### Searching crystals of four elements for a chosen band gap

Among 9 crystals of four elements, we look for a band gap of 6.98 eV, within 0.20 eV. Calculations with PBE0-1/3 in VASP handle one candidate at a time. These calculations start from structures relaxed with HSE06.

Before any calculation, the mean atomic mass of every candidate is at hand:

| candidate | structure | mean atomic mass (u) |
|---|---|---|
| ZrAl2PbO6 | R32 | 45 |
| MgAg2SnTe4 | I-42m | 109 |
| SrZrAl2O6 | R32 | 33 |
| MgAg2SnTe4 | I-4 | 109 |
| MgAg2SnTe4 | Aem2 | 109 |
| BaZrAl2O6 | R32 | 38 |
| Cd4SiGeO8 | P2/m | 48 |
| CaZrAl2O6 | R32 | 28 |
| MgAg2SnTe4 | Ama2 | 109 |

In earlier results for crystals of four elements, those with a higher mean atomic mass mostly had a smaller band gap. This rule shapes which candidate comes next.

Starting with BaZrAl2O6, we get 6.13 eV. This is below the target. A candidate with a lower mean atomic mass should help, and CaZrAl2O6 has one, at 28 u. Its result is 6.85 eV. The result falls within the tolerance. This is the crystal the search set out to find.